Calculations with PBEsol in the unnamed plane-wave code were used to determine the pressure for which HfTiSiSnO8 (I-4m2) reaches a lattice parameter a of 6.4174 Å, within 0.0070 Å. Calculations are available only at 0, 4, 8, 12 and 16 GPa, so the answer is limited to these settings.

A first calculation at 4 GPa yields 6.4574 Å. The value so far is too high, and since pressure usually shortens the lattice parameters, the next run moved to 12 GPa, which gave 6.3856 Å.

A linear estimate from the last two runs points to about 8.5 GPa. We used 8 GPa, as near to this as possible, and found 6.4203 Å. With this the target of 6.4174 Å is met within the tolerance, and the search is complete.

A complete list of these runs, in the order in which they were made, is given in the table that follows.

```
pressure (GPa)	a (Å)
4	6.4574
12	6.3856
8	6.4203
```